We wish to know the pressure at which the lattice parameter b of Mn3Ni7PdPt (Pmmm) comes to 3.678 Å, give or take 0.002 Å. Calculations with PET-OMat-S, carried out in UPET, will settle the question. Runs are available at 0, 1.5, 3 and 6 GPa only, so the answer must be sought among these settings.

The opening run is made at 0 GPa, and it returns 3.697 Å. It is known that pressure usually shortens the lattice parameters. With the present result too high, that points us towards 1.5 GPa, and the calculation there gives 3.687 Å. From a linear estimate, about 2.8 GPa should hit the target. The closest available setting is 3 GPa, and its result is 3.677 Å. We are within the tolerance, so the search is complete.